Finding a crystal with a chosen minimum direct gap among crystals of space group P-1

This section records a search among 10 crystals of space group P-1 for one with a minimum direct gap of 2.4 eV, with a tolerance of 0.2 eV. Candidates are calculated one after another with PBEsol using GPAW 26.7.0.

Known values of mean atomic mass for the candidates are as follows.

| candidate | mean atomic mass (u) |
|---|---|
| Al2SiO5 | 20.26 |
| Ba3Ge2B6O16 | 32.52 |
| HfTiSn2O8 | 49.31 |
| Na2SnSe3 | 66.93 |
| Ca2MgBi2H4O10 | 36.13 |
| K4SnO4 | 37.68 |
| Ca2MgSb2H4O10 | 26.95 |
| Ca2MgAs2H4O10 | 22.02 |
| TaVCdO6 | 48.92 |
| Ca2MgP2H4O10 | 17.39 |

Earlier results for crystals of space group P-1 show that those with a higher mean atomic mass mostly have a smaller minimum direct gap. This trend, which holds for crystals of space group P-1, guides the choice of candidates.

The first candidate is Ca2MgP2H4O10, with a minimum direct gap of 5.7 eV. This is too high, so the next candidate has a higher mean atomic mass: TaVCdO6, with 48.92 u. It gives 2.3 eV. This crystal matches the target within the tolerance and is the one sought.